Which of these 11 crystals of space group P1 comes to a band gap of 3.5 eV within 0.2 eV? Candidates are taken one at a time, with PBE+D3(BJ) calculations in VASP. Below, for each candidate, is its mean atomic mass, which is known beforehand.

\begin{tabular}{lr}
\hline
candidate & mean atomic mass (u) \\
\hline
Cl & 35 \\
H3OF & 8 \\
Sn8Se7 & 100 \\
Mg12Cu & 27 \\
H12C4Cl3 & 9 \\
AgH8O4F & 14 \\
H18SO8 & 7 \\
WBrCl3O & 64 \\
Hf5Se6S4 & 100 \\
H4CO & 5 \\
MoSe2 & 85 \\
\hline
\end{tabular}

Previous results suggest that, for crystals of space group P1, the band gap is mostly smaller where the mean atomic mass is higher. Candidates are picked with this in mind.

1. Starting with WBrCl3O: 1.6 eV.
2. As the result is below the target, the next candidate should have a lower mean atomic mass. Mg12Cu, at 27 u, comes out at 0.0 eV.
3. The result for Mg12Cu moved away from the target, against the rule of thumb, so mean atomic mass is not all that counts. The search goes on. As the result is below the target, the next candidate should have a lower mean atomic mass. H18SO8, at 7 u, comes out at 3.6 eV.

This crystal meets the target of 3.5 eV, so no further candidates need checking.